Which of these 8 crystals that contain tellurium has a shear modulus of 34 GPa, within 1 GPa? The shear modulus is calculated for one candidate at a time with Stillinger-Weber in LAMMPS.

We have the mean nearest-neighbour distance for all candidates from earlier calculations. They are listed here.

```
candidate,structure,mean nearest-neighbour distance (Å)
Hg7Te5Se2,Cm,2.72
Zn6TeSe3S2,C2,2.42
Zn3CdHg4Te8,Cm,2.71
Zn5Hg2Te6Se,Imm2,2.62
Zn2Hg3Te4Se,Imm2,2.64
Zn4Te3Se,R3m,2.57
Zn3CdTeSe2S,Pmm2,2.46
Zn4TeSe3,R3m,2.48
```

We can use a trend seen before in crystals that contain tellurium: a larger mean nearest-neighbour distance mostly comes with a lower shear modulus. It points to the next candidate. For Zn4TeSe3, the first candidate, the calculation gives 32 GPa. Since the result is too low, we turn to Zn3CdTeSe2S, which has a smaller mean nearest-neighbour distance (2.46 Å). It gives 34 GPa. This is the one. No further candidates are needed.